The task is to pick out, among 10 crystals of space group P-4m2 that contain tin, one with a transverse speed of sound of 3.59 km/s, within 0.10 km/s. Each candidate is calculated in turn with PBEsol in GPAW. Earlier calculations already provide the mean nearest-neighbour distance of each candidate, listed in the table below.

| candidate | mean nearest-neighbour distance (Å) |
|---|---|
| Ge3Sn | 2.53 |
| SiSnC2 | 1.98 |
| TiSnC2 | 2.08 |
| Si7Sn | 2.39 |
| Si3Sn | 2.43 |
| CdSnAs2 | 2.62 |
| SiGe2Sn | 2.49 |
| Si11Sn | 2.38 |
| GeSnPb2 | 2.79 |
| Si7Ge8Sn | 2.42 |

For crystals of space group P-4m2 that contain tin, previous calculations show that those with a larger mean nearest-neighbour distance usually have a lower transverse speed of sound, and the search makes use of this trend. For Si7Sn, the first crystal tried, the result is 4.18 km/s. That is too high, so the next candidate should have a larger mean nearest-neighbour distance: Ge3Sn, with 2.53 Å. It gives 2.59 km/s. A straight line through the last two results puts the target at a mean nearest-neighbour distance of about 2.44 Å. Of the crystals left, Si3Sn comes closest with 2.43 Å, and it gives 3.60 km/s. This is within the tolerance of the target value, so this crystal is the answer.